Among 10 films that contain cadmium, we want one whose ionisation energy is 5.00 eV, within 0.04 eV. The ionisation energy comes from PBEsol calculations in Quantum ESPRESSO, one crystal at a time.

The table below shows the band gap for each candidate. These values come from earlier calculations.

| candidate | crystal structure | film | band gap (eV) |
|---|---|---|---|
| CdCN2(110) | I-42d | 13.8 Å | 2.1 |
| CdHg2Te3(010) | Imm2 | 6.9 Å | 1.0 |
| CdHgS2(11-20) | P3m1 | 8.3 Å | 1.3 |
| SrCdSbF(100) | P4/nmm | 6.6 Å | 0.1 |
| MnCd2S3(010) | Imm2 | 12.1 Å | 0.6 |
| MgCd2S3(11-20) | P3m1 | 4.1 Å | 2.5 |
| CsCdBr3(10-10) | P6_3/mmc | 6.6 Å | 3.2 |
| CdSiAs2(11-20) | R3m | 4.1 Å | 1.1 |
| Cd3HgTe4(010) | Cm | 11.5 Å | 1.2 |
| Cd2SnO4(010) | Pbam | 9.9 Å | 0.7 |

We use a trend from earlier results. In films that contain cadmium, a larger band gap usually comes with a higher ionisation energy.

We start with Cd2SnO4(010). Its ionisation energy comes out as 5.96 eV.

This is too high. So we pick a crystal with a smaller band gap: SrCdSbF(100), with 0.1 eV. It gives 3.14 eV.

A linear estimate from the last two results gives a band gap of about 0.5 eV. Among the crystals left, MnCd2S3(010) is nearest, at 0.6 eV. It gives 5.06 eV.

The target was 5.00 eV. Based on the results and the rule behind the search, the band gap of the wanted crystal should lie between 0.1 eV and 0.6 eV. No candidate left to try has a band gap there. The nearest value came from MnCd2S3(010): 5.06 eV.